We want the biaxial strain in the (001) plane at which NaLiH2 (P4/mmm) has a volume per atom of 11.272 Å³, to within 0.040 Å³, and we find it with PBEsol calculations in GPAW 26.7.0. Results can be obtained for -2, -1, 0, +1 and +2 % and nothing in between.

At 0 %, the first calculation comes out at 11.074 Å³.

The value so far is too low. Since stretching a crystal usually gives it more volume, the next setting to try is +1 %, which gives 11.259 Å³. This is close enough to the target of 11.272 Å³, and the search stops.